Using PET-OMat-S in UPET 0.3.1, we calculated the maximum zone-centre phonon frequency without LO shift of one candidate at a time, looking among 11 crystals of space group R3m that contain sulfur for a value of 170 cm⁻¹ within 6 cm⁻¹.

Before the search, we gathered the mean nearest-neighbour distance of each candidate from earlier calculations:

| candidate | mean nearest-neighbour distance (Å) |
|---|---|
| ZnBe3SeS3 | 2.1656 |
| Hg5TeSeS3 | 2.6372 |
| Zn2SeS | 2.3909 |
| Cd5TeSeS3 | 2.6150 |
| MnAlSbS | 2.4521 |
| Cd2Pb3Se2S3 | 2.9025 |
| Hg2SeS | 2.6257 |
| Cd2SeS | 2.6004 |
| Mg3Hg2Se3S2 | 2.5611 |
| BiSbTe2S | 2.9873 |
| NaCrSeS | 2.5771 |

Earlier data on crystals of space group R3m that contain sulfur showed a larger mean nearest-neighbour distance mostly paired with a lower maximum zone-centre phonon frequency without LO shift. The next candidate was chosen with this in mind. A first run was made for Mg3Hg2Se3S2, giving 344 cm⁻¹. The last value exceeded the target, so Cd2Pb3Se2S3, with its larger mean nearest-neighbour distance of 2.9025 Å, was calculated next, giving 225 cm⁻¹. Since the last result was too high, a candidate with a larger mean nearest-neighbour distance was taken. For BiSbTe2S (2.9873 Å), 171 cm⁻¹ was obtained. The value was close enough to 170 cm⁻¹, and the search stopped with this crystal.